Reaching a target band gap in CaH2O2 (P-3m1) by adjusting the biaxial strain in the (0001) plane

Using G0W0@PBE in ABINIT 10.8.3, we look for the biaxial strain in the (0001) plane that brings the band gap of CaH2O2 (P-3m1) to 6.431 eV, with a tolerance of 0.020 eV. The crystal structures had been relaxed beforehand with PBE+D3(BJ). The available settings are limited to 0, +1.5, +3 and +4.5 %.

Our first try is at +3 %, which gives 6.566 eV. Too high so far. To see which way the value moves, we make a second run at +4.5 %, which gives 6.444 eV. That is within the tolerance, so the search ends here.